**Worked example: finding the share of S replaced by Te at which NbWS4 (single layer) reaches a chosen formation energy**

In this exercise we ask at which share of S replaced by Te the formation energy of NbWS4 (single layer) reaches −0.7753 eV/atom, within 0.0300 eV/atom. We answer it with PBEsol calculations in Quantum ESPRESSO 7.5. Keep in mind that results can be obtained for 0, 25, 50 and 75 % only, so those are the settings we can check.

At 50 %, the first calculation gives −0.6090 eV/atom.

The value is above the target, but a single run does not show the direction. A second run at 75 % gives −0.3788 eV/atom.

A straight line through the last two runs reaches the target at about 32 %. The nearest available setting is 25 %, and it gives −0.7904 eV/atom.

We are done. At 25 % the result is −0.7904 eV/atom, close enough to the target of −0.7753 eV/atom, after three runs in total.